Finding the thickness of a hydrogen-capped film with (10-10) faces at which SiC (wurtzite) has a given minimum direct gap

Exercise: at which thickness of a hydrogen-capped film with (10-10) faces does the minimum direct gap of SiC (wurtzite) reach 2.96 eV, within 0.03 eV? We answer this with calculations using RPBE in GPAW. Before these calculations, the structures had been relaxed with PBE. The runs can be done at 5.4, 8, 10.7 and 13.4 Å. No other settings are possible.

We start at 8 Å. The result is 3.19 eV. We are too high, but one run cannot show the way. The next run is at 5.4 Å. It gives 3.52 eV.

The direction was wrong. A run on the other side, at 13.4 Å, gives 2.96 eV. This is within the tolerance, so the search ends.

For reference, the runs are listed below in the order in which they were made.

```
thickness (Å)  minimum direct gap (eV)
8                                 3.19
5.4                               3.52
13.4                              2.96
```